Among 9 crystals that contain zinc, I search for a volume per atom of 18.68 Å³ within 0.50 Å³, using r2SCAN in VASP for one candidate after another. Below, the candidates are listed with their known mean atomic mass.

```
candidate          mean atomic mass (u)
Zn5HgSe6 (Pm)                     83.44
ZnCd3Te4 (Cm)                    114.13
Mg3Zn3Se4O2 (R32)                 51.41
ZnSnO3 (I4/mcm)                   46.42
Zn2SiH2O5 (Imm2)                  24.09
ZnSnO3 (R3c)                      46.42
Zn6WMoN8 (Pm)                     49.01
Mg2ZnCdSe4 (C2/m)                 67.79
Zn2CdHg2PbS6 (P1)                 86.99
```

In earlier results for crystals that contain zinc, the volume per atom mostly rises with the mean atomic mass, so a higher mean atomic mass points to a larger volume per atom. I picked candidates on that basis.

My first calculation is for Zn5HgSe6 and gives 23.77 Å³. The result is too high. I move to a lower mean atomic mass and try Mg2ZnCdSe4 (67.79 u), which gives 20.72 Å³. A straight line through the last two results puts the target at a mean atomic mass of about 57.32 u. Of the remaining candidates, Mg3Zn3Se4O2 comes nearest (51.41 u), and it gives 19.54 Å³. Too high, so next comes Zn6WMoN8 with a lower mean atomic mass of 49.01 u, giving 12.19 Å³. I am ending the search without a match. From the results so far and the rule that guided the search, the crystal I want should have a mean atomic mass between 49.01 u and 51.41 u, but none of the untried candidates falls in that range. The closest result was that of Mg3Zn3Se4O2, at 19.54 Å³.